ZrHfSi2O8 (I-4m2): setting the in-plane stress by biaxial strain in the (110) plane

Calculations with PBE, run in VASP, are used to find the biaxial strain in the (110) plane at which ZrHfSi2O8 (I-4m2) has an in-plane stress of 3.24 GPa to within 0.30 GPa. No settings other than -1, -0.5, +0.5 and +1 % are available for calculation.

First run: 1.58 GPa at +0.5 %.

The value so far is too low. Since more stretching needs more tensile stress, the next setting is +1 %, which gives 3.13 GPa. With 3.13 GPa at +1 %, the target of 3.24 GPa is reached after two runs.